An effective electron mass of 0.132 mₑ, within 0.008 mₑ, is the target for a search among 8 crystals that contain cadmium. The calculations use GLLB-SC in GPAW 26.7.0, one candidate after another. The crystal structures were relaxed with r2SCAN beforehand. Each candidate's band gap, as found in earlier calculations, appears in the table below.

| candidate | structure | band gap (eV) |
|---|---|---|
| Ba2CdSe2F2 | P-4m2 | 3.530 |
| Al2CdS4 | I-4 | 4.835 |
| ZnCd3Te4 | Pm | 1.363 |
| BeCd2SeS2 | Imm2 | 2.876 |
| Mg3CdTeS3 | P3m1 | 2.164 |
| Cd5HgSeS5 | Cm | 1.653 |
| MgCdHgTe3 | Imm2 | 1.302 |
| ZnCd3Se4 | Pm | 1.499 |

Earlier results for crystals that contain cadmium show that those with a larger band gap mostly have a larger effective electron mass. This guides the choice among the candidates.

First comes ZnCd3Se4. Its effective electron mass is 0.101 mₑ. This is too low, so the next candidate has a larger band gap: Cd5HgSeS5, at 1.653 eV. It gives 0.133 mₑ. This is the crystal that was looked for, and the search stops here.